The 11 films with (010) faces that contain tellurium are searched for an ionisation energy of 4.739 eV, within 0.040 eV, by calculating one candidate at a time with r2SCAN in the unnamed plane-wave code.

Earlier calculations give the following values of mean nearest-neighbour distance for the candidates:

```
candidate           crystal structure    film  mean nearest-neighbour distance (Å)
Mg2Zn4Te3S3(010)                   Cm  18.5 Å                               2.4143
Cu2SnTe3(010)                    Imm2   6.4 Å                               2.5584
Ge2BiSbTe5(010)                    Cm   6.1 Å                               2.7686
ZnHg2Te3(010)                    Imm2  13.3 Å                               2.6999
TlAgTe(010)                      Pnma   7.3 Å                               2.9075
GeSnSb2Te5(010)                    Cm   6.2 Å                               2.7818
Ag2GeTeS2(010)                   Imm2   5.9 Å                               2.3545
Mg2Cd3Te3Se2(010)                  Cm   6.7 Å                               2.6360
Sc2Ge2Te4Se(010)                   Cm   5.8 Å                               2.6948
Sc2TeS2(010)                     Immm   5.1 Å                               2.5373
ZnCd2Hg3Te3S3(010)                 Cm   6.5 Å                               2.5201
```

The choice is guided by earlier results for films with (010) faces that contain tellurium: where the mean nearest-neighbour distance is larger, the ionisation energy is mostly lower.

The search starts with GeSnSb2Te5(010), whose ionisation energy comes out as 4.645 eV. This is too low, so a crystal with a smaller mean nearest-neighbour distance comes next: Ge2BiSbTe5(010), with 2.7686 Å. It gives 4.717 eV. The target of 4.739 eV is met by Ge2BiSbTe5(010), with 4.717 eV, after two runs.